The share of Se replaced by Te that gives Pt2SnSe4S2 (single layer) a chosen mean nearest-neighbour distance

At which share of Se replaced by Te does the mean nearest-neighbour distance of Pt2SnSe4S2 (single layer) reach 2.53 Å? A deviation of 0.01 Å is allowed. The runs use r2SCAN in GPAW 26.7.0. The settings at which a calculation may be performed are restricted to 0, 25, 50, 75 and 100 %.

The first result is 2.49 Å. It comes from the run at 25 %. The result falls short of the target. A second run is needed to find the direction. At 0 % the value is 2.47 Å. The last two runs give a straight line. That line hits the target at roughly 75 %. So the next run is at 75 %. It yields 2.53 Å. The value is close enough to the target. No further runs are needed.